### Strain along [100] under uniaxial stress and the minimum direct gap of BiBrO (P4/nmm)

r2SCAN+D3(BJ) calculations in VASP locate the strain along [100] under uniaxial stress that gives BiBrO (P4/nmm) a minimum direct gap of 2.70 eV, within 0.01 eV. The available runs cover -0.75, 0, +0.75 and +1.5 % and no settings in between.

A first calculation at 0 % returns 2.77 eV. That is too high, and one run does not show which way to go, so the second run uses +0.75 %. It gives 2.74 eV.

A straight line through the last two runs reaches the target at about +1.75 %. The nearest available setting is +1.5 %, which gives 2.70 eV. That result meets the tolerance, and the search ends after three runs.